Goal: among 13 crystals that contain strontium, find one with a formation energy of -2.5272 eV/atom within 0.1000 eV/atom. Each candidate is calculated in turn with r2SCAN using VASP.

Each candidate's volume per atom, known from earlier calculations, is shown in the table.

| candidate | structure | volume per atom (Å³) |
|---|---|---|
| KSrGeO3F | P-6m2 | 19.154 |
| SrGaAg2 | R-3m | 24.417 |
| BaSrTi2O6 | P4mm | 12.521 |
| SrHfFe2O6 | R32 | 11.509 |
| Sr2Au3PdGe4 | Ibam | 21.034 |
| SrCa2AsN | P4/mmm | 23.158 |
| SrBi2O6 | P-31m | 16.114 |
| SrMg2Pb | P4/mmm | 30.382 |
| SrPH | R3m | 20.953 |
| BaSr2Si6N2O12 | P-3 | 13.088 |
| SrAg2SnS4 | C2/m | 21.650 |
| Sr2InPd2 | C2/c | 25.782 |
| SrNbNO2 | P4mm | 13.995 |

Earlier results for crystals that contain strontium show that those with a larger volume per atom mostly have a higher formation energy. This guides the choice.

With SrCa2AsN as the starting point, the result is -1.2080 eV/atom. Since the result exceeds the target, SrBi2O6 follows, with a smaller volume per atom of 16.114 Å³, and yields -1.5217 eV/atom. With the value too high, BaSrTi2O6 is tried next for its smaller volume per atom of 12.521 Å³. Result: -3.4385 eV/atom. From the last two results, a straight line points to a volume per atom near 14.229 Å³. Running SrNbNO2, at 13.995 Å³, gives -2.5837 eV/atom. After four runs, SrNbNO2 gives -2.5837 eV/atom, which meets the target of -2.5272 eV/atom.